Calculations with G0W0@LDA in ABINIT are used to find out at which shear strain between [001] and [110] the minimum direct gap of SiC (zinc blende) equals 5.60 eV, within 0.02 eV. These calculations start from structures that had already been relaxed with PBE. Only the following settings are available for runs: 0, +1.5, +3 and +4.5 %.

At +3 %, the starting point, the result is 5.47 eV. We are below the target and do not yet know in which direction the value rises, so a second run is made at +1.5 %. It yields 5.59 eV. This result is close enough to the target of 5.60 eV, and we stop here after two runs.